Selection of crystals of two elements by Young's modulus

Which of 11 crystals of two elements has a Young's modulus of 148.33 GPa, within a tolerance of 10.00 GPa? To answer this, the Young's modulus is computed for each candidate in turn with PBEsol in Quantum ESPRESSO. Previous calculations have established the mean nearest-neighbour distance of each candidate, and these values are summarized in the table.

| candidate | mean nearest-neighbour distance (Å) |
|---|---|
| CaCd (CsCl type) | 3.26 |
| In2Ru (Fddd) | 2.77 |
| Ir2Sb (antifluorite) | 2.60 |
| SrBr2 (fluorite) | 3.16 |
| Sn3P4 (P-43m) | 2.54 |
| HfC (P6_3/mmc) | 2.20 |
| PtIr3 (Cu3Au type) | 2.72 |
| Ni3Si (Cu3Au type) | 2.45 |
| LiAu3 (Cu3Au type) | 2.82 |
| Na3As (P6_3/mmc) | 2.94 |
| Rb3W (Fm-3m) | 3.74 |

Prior results for crystals of two elements suggest that the Young's modulus is mostly lower where the mean nearest-neighbour distance is larger, and the search makes use of this relation.

The first calculation concerns Ni3Si and yields a Young's modulus of 307.98 GPa.

The value lies above the target. The next candidate is therefore LiAu3, with a larger mean nearest-neighbour distance of 2.82 Å, and its calculation yields 98.96 GPa.

A linear estimate from the last two results puts the target near a mean nearest-neighbour distance of 2.73 Å. Of the candidates still available, PtIr3, at 2.72 Å, is closest, and its calculation yields 487.47 GPa.

The last two results, taken along a straight line, suggest a mean nearest-neighbour distance near 2.81 Å. Among those not yet calculated, In2Ru comes closest at 2.77 Å. Its result is 143.21 GPa.

With this value the search is complete, as this crystal meets the requirement.